The question is at which thickness of a film with (10-10) faces the ionisation energy of ZnS (P6_3mc) reaches 6.659 eV, within 0.007 eV. Calculations with HSEsol in the unnamed code answer it. Each crystal structure was first relaxed with PBE. The present values were calculated afterwards. The set of accessible settings is limited to 6.7, 10, 13.3 and 16.7 Å.

The first setting is 16.7 Å. It yields 6.525 eV.

Run 1 used the outermost setting. The value was below the target. Settings past this end do not exist. The search therefore continues inward with 13.3 Å. This run gives 6.527 eV.

The direction was right. The step was too short. A run at 10 Å follows and gives 6.551 eV.

The last step went the right way but not far enough. The next run is at 6.7 Å, further on. It gives 6.657 eV.

The tolerance is met. The search concludes with four runs in total.